This section searches 11 crystals of four elements for an elastic constant C11 of 322.7 GPa, with a tolerance of 10.0 GPa. The elastic constant C11 is calculated for each candidate in turn, with PET-OMat-S in UPET.

The candidates and their volume per atom, as found in earlier calculations, are as follows.

```
candidate	structure	volume per atom (Å³)
Ti4AlCoN2	P-6m2	12.48
MnNiPdGe	F-43m	13.66
Zr2SiGeS2	P-4m2	17.51
Fe6Si2GeSn3	P-6m2	15.68
Ta2NbVSi2	P3m1	16.88
La2CrAlO6	R-3	11.68
HgPbTeS	P3m1	35.85
LiAgAuSn	F-43m	18.49
Cd2HgSeS2	P3m1	27.64
Al2Ga3Bi2Sb3	R3m	31.52
VAl2BiO6	R3	10.62
```

For crystals of four elements, earlier results suggest that the elastic constant C11 is mostly lower where the volume per atom is larger. The choice of candidates follows this trend.

The search starts with Ti4AlCoN2, whose elastic constant C11 comes out as 295.5 GPa. Since the value is too low, the search turns to a smaller volume per atom, choosing VAl2BiO6 (10.62 Å³). It gives 318.2 GPa. The search ends with VAl2BiO6, whose value of 318.2 GPa is close enough to 322.7 GPa, after two runs.